### Selecting among crystals that contain sodium by their band gaps

Using GPAW at the PBEsol level, I search 9 crystals that contain sodium for a band gap of 3.20 eV, with a tolerance of 0.10 eV, calculating one candidate at a time.

From earlier calculations, I have the following values of mean nearest-neighbour distance for the candidates.

```json
[
  {"candidate": "BaNa4CS (P-6m2)", "mean nearest-neighbour distance (Å)": 2.73},
  {"candidate": "NaCrS2 (P-3m1)", "mean nearest-neighbour distance (Å)": 2.51},
  {"candidate": "Na4GeO3 (Cc)", "mean nearest-neighbour distance (Å)": 2.08},
  {"candidate": "Cs2NaAlF6 (Fm-3m)", "mean nearest-neighbour distance (Å)": 2.15},
  {"candidate": "NaLiTa2S6 (Cmmm)", "mean nearest-neighbour distance (Å)": 2.49},
  {"candidate": "Na2S (Pnma)", "mean nearest-neighbour distance (Å)": 2.77},
  {"candidate": "NaP (P4/mmm)", "mean nearest-neighbour distance (Å)": 2.79},
  {"candidate": "Na2PtH6 (Fm-3m)", "mean nearest-neighbour distance (Å)": 1.85},
  {"candidate": "Na3As2PCl2 (Fmm2)", "mean nearest-neighbour distance (Å)": 2.52}
]
```

Since earlier results for crystals that contain sodium mostly pair a larger mean nearest-neighbour distance with a smaller band gap, I use the mean nearest-neighbour distance to pick which candidate to try.

1. The first candidate is NaLiTa2S6, for which I obtain 0.00 eV.
2. The value lies below the target, so I select Na4GeO3, with a smaller mean nearest-neighbour distance of 2.08 Å. I find 1.91 eV.
3. Too low. A crystal with a smaller mean nearest-neighbour distance comes next, namely Na2PtH6 at 1.85 Å, which gives 3.33 eV.

For a target of 3.20 eV, the results so far narrow the expected mean nearest-neighbour distance to the interval from 1.85 Å to 2.08 Å. None of the untried candidates lies within this interval, and the search therefore ends without a hit. The best result, obtained for Na2PtH6, was 3.33 eV.